To find which of 12 crystals of three elements reaches a Young's modulus of 53 GPa, to within 10 GPa, the candidates go through PBEsol calculations in VASP one at a time. The table shows the mean nearest-neighbour distance for every candidate, taken from earlier calculations.

| candidate | structure | mean nearest-neighbour distance (Å) |
|---|---|---|
| Ga3InS4 | Pm | 2.355 |
| ScInCu2 | Heusler | 2.737 |
| ZrHf3N4 | P-6m2 | 2.250 |
| TaNbSb2 | Imm2 | 2.772 |
| Cs3RbI4 | Pm-3m | 3.787 |
| K2PtI4 | P4/mmm | 2.896 |
| Ti3Co4Pt | R-3m | 2.397 |
| Ba2CuO3 | Immm | 2.192 |
| LaMg2Ag | Heusler | 3.101 |
| SrGa2Pt3 | P6/mmm | 2.676 |
| Al4Ru3Os | Im-3m | 2.582 |
| Ta2Al3Pt | R-3m | 2.637 |

Among crystals of three elements, a larger mean nearest-neighbour distance has mostly gone with a lower Young's modulus in earlier results, and the search uses this to pick candidates.

The search starts with Ba2CuO3, whose Young's modulus turns out to be 108 GPa.

Since the result is too high, the search turns to Ga3InS4, whose mean nearest-neighbour distance is larger at 2.355 Å. Its result is 59 GPa.

That is close enough to the target to end the search, after two runs, with this crystal.